This search looks for the biaxial strain in the (0001) plane that brings the mean nearest-neighbour distance of SiGe7 (P3m1) to 2.4195 Å within 0.0010 Å, using LAMMPS with Tersoff. You can choose from -1, -0.5, 0, +0.5 and +1 %. Other settings cannot be run.

The first run, at 0 %, gives 2.4289 Å. So far the value is too high, and stretching a crystal usually moves its atoms apart. That points to -0.5 % as the next setting, and it gives 2.4225 Å. We are getting closer but are not there yet, so we continue to -1 % and obtain 2.4161 Å. No available setting meets the target. Neighbouring settings -1 % and -0.5 % bracket 2.4195 Å, yet both results fall outside the tolerance. Of the two, -0.5 % comes closest at 2.4225 Å, and linear interpolation puts the target near -0.73 %.